I want the strain along [100] under uniaxial stress at which the band gap of InBr (Cmcm) reaches 1.013 eV, within 0.009 eV. I calculate it with rev-vdW-DF2 in VASP 6.6.1. My choice is limited to -2, -1, 0, +1 and +2 %.

I start at 0 %. It gives 1.110 eV.

The value is too high, and one run gives no direction. Second run at -1 %: 1.147 eV.

A straight line through the last two runs reaches the target at about +2.6 %. The nearest setting available is +2 %, which gives 1.017 eV.

That is within the tolerance, so I stop here.

Below are all runs, in the order in which I ran them.

```
strain (%)  band gap (eV)
0                   1.110
-1                  1.147
2                   1.017
```